The mean nearest-neighbour distance of CdS (wurtzite) as a function of pressure

The question addressed is which pressure brings the mean nearest-neighbour distance of CdS (wurtzite) to 2.493 Å, within 0.002 Å. Answers are obtained from r2SCAN calculations carried out in GPAW 26.7.0. Within this study, a crystal can be evaluated at 0, 1, 2, 3 and 4 GPa only.

The initial setting is 0 GPa. This gives 2.542 Å. The result up to this point is too high. Given that pressure usually brings the atoms closer together, the setting 2 GPa is examined next. It gives 2.516 Å. A linear estimate from the two latest runs gives approximately 3.8 GPa. The nearest available setting is 4 GPa, where the result is 2.494 Å. The target is reached at 4 GPa, where the calculated value is 2.494 Å.